This search looks for the pressure that brings the transverse speed of sound of CaS (rock salt) to 4.011 km/s, to within 0.007 km/s, using PBE in Quantum ESPRESSO. Runs are available at 0, 1, 2, 3 and 4 GPa and at no other settings.

A first calculation at 0 GPa yields 3.913 km/s.

Since the opening run was already at an extreme setting and fell short, the search could only move in one direction from there. It turned next to 2 GPa, which yields 3.992 km/s.

Since the last step was on course but too small, the next run is placed further along, at 4 GPa, and yields 4.055 km/s.

A linear estimate from the last two runs points to roughly 2.6 GPa, so the next run uses the nearest available setting, 3 GPa, and yields 4.025 km/s.

No available setting delivers the target of 4.011 km/s within the tolerance. It lies between the results of the neighbouring settings 2 GPa and 3 GPa, of which 3 GPa is closer at 4.025 km/s. Drawing a straight line between those two results suggests the target would be met at around 2.6 GPa.